Among 15 crystals of four elements, the aim was to find one with a volume per atom of 10.48 Å³, within 0.60 Å³. Each candidate was calculated separately with r2SCAN in GPAW 26.7.0. The table below gives the mean atomic mass of every candidate, which was known before the search.

<table>
<tr><th>candidate</th><th>structure</th><th>mean atomic mass (u)</th></tr>
<tr><td>Al2AgAsSe2</td><td>I-4m2</td><td>65.78</td></tr>
<tr><td>SrAg2BiP</td><td>I4mm</td><td>108.66</td></tr>
<tr><td>ZnCu2GeTe4</td><td>Ama2</td><td>96.94</td></tr>
<tr><td>Al2GaBAs4</td><td>Pmm2</td><td>54.27</td></tr>
<tr><td>Cs2NaYF6</td><td>Fm-3m</td><td>49.17</td></tr>
<tr><td>AlGa2SbAs2</td><td>Imm2</td><td>73.01</td></tr>
<tr><td>Sr2ZrRuO6</td><td>P4/mmm</td><td>46.35</td></tr>
<tr><td>Ti3MoSi3Ge</td><td>Pmm2</td><td>49.55</td></tr>
<tr><td>InBSbAs</td><td>P3m1</td><td>80.58</td></tr>
<tr><td>KMgScH6</td><td>P-6m2</td><td>12.71</td></tr>
<tr><td>YScSi2O7</td><td>C2</td><td>27.46</td></tr>
<tr><td>Al2InSbAs2</td><td>Imm2</td><td>73.40</td></tr>
<tr><td>CaZn6CdS8</td><td>P-42m</td><td>50.08</td></tr>
<tr><td>MgAu2GeSe4</td><td>I-42m</td><td>100.84</td></tr>
<tr><td>Zn2GaCuSe4</td><td>I-42m</td><td>72.49</td></tr>
</table>

For crystals of four elements, earlier results had shown that a higher mean atomic mass mostly went with a larger volume per atom. The next candidate was chosen with this in mind. First, Cs2NaYF6 was calculated, giving a volume per atom of 18.37 Å³. Since the result was above the target, I moved to a lower mean atomic mass and took KMgScH6 (12.71 u). This gave 10.17 Å³. This matched the target of 10.48 Å³, and the search was stopped.